# Setting the lattice parameter c of ZnSnO3 (R32) by varying the pressure

We search for the pressure at which the lattice parameter c of ZnSnO3 (R32) equals 14.139 Å within 0.020 Å, using rigid-ion Morse in LAMMPS 22 Jul 2025. Runs can only be done at 0, 5, 10 and 15 GPa. Nothing in between is available.

We start at 0 GPa and obtain 14.377 Å. So far the result is too high. It is known that pressure usually shortens the lattice parameters. This points to 5 GPa as the next setting, and it gives 14.241 Å. A straight line through the two latest runs crosses the target at about 8.7 GPa. The run at 10 GPa, nearest to this, gives 14.127 Å. That is close enough to the target of 14.139 Å, so the search stops here after three runs.